# Search over uniaxial strain along z for a set energy above the undeformed crystal in BN (zinc blende)

r2SCAN calculations in the unnamed code are used to find the uniaxial strain along z that gives BN (zinc blende) an energy above the undeformed crystal of 6.0 meV/atom. A result within 0.7 meV/atom counts as a match. No setting other than -3, -2.5, -2, -1.5, -1 and -0.5 % is open for a run.

First run: 0.4 meV/atom at -0.5 %. The last result was too low. The choice of the next setting follows from the fact that the energy rises as the crystal is deformed further. That setting is -1.5 %. It yields 3.4 meV/atom. The last step went the right way but not far enough. The next run is at -2 %, further on. It gives 6.1 meV/atom. This is within the tolerance of the target. The search ends.